At which strain along [100] under uniaxial stress does the Fermi velocity of Sn (I4_1/amd) come to 14.527 ×10⁵ m/s, within a tolerance of 0.010 ×10⁵ m/s? Calculations with HSE12s, carried out in the unnamed plane-wave code, are used to answer this. Runs were possible at -3.6, -2.4, -1.2 and 0 % only, and the discussion below is confined to these settings.

As a starting point, the calculation at 0 % gives 14.661 ×10⁵ m/s.

The value obtained at the extreme setting used first is too high. This leaves only the settings on one side to be examined, beginning with -2.4 %, for which the calculation gives 14.460 ×10⁵ m/s.

A linear estimate based on the last two runs places the target near -1.6 %. The closest setting that can be used is -1.2 %, and there the result is 14.530 ×10⁵ m/s.

This is sufficiently close to the target value of 14.527 ×10⁵ m/s, and the search ends here.

In summary, the complete sequence of runs is set out in the following table.

| strain (%) | mean Fermi velocity (×10⁵ m/s) |
|---|---|
| 0 | 14.661 |
| -2.4 | 14.460 |
| -1.2 | 14.530 |